Calculations with LDA in SIESTA are used to find the thickness of a film with (0001) faces at which the density of states near the Fermi level of Ru (hcp) equals 1.38 states/eV per atom to within 0.02 states/eV per atom. Before these calculations, all structures were relaxed with PBE. Within this work, runs are possible at 4.3, 8.6, 12.9 and 17.2 Å and at no other settings.

First, 17.2 Å is tried, giving 1.01 states/eV per atom. Because the opening run already used the outermost setting and came out too low, the search could move in one direction only. The next run used 8.6 Å, with the result 1.27 states/eV per atom.

Since the last step did not go far enough, 4.3 Å comes next, giving 1.37 states/eV per atom. Since this result is close enough to the target of 1.38 states/eV per atom, the search ends.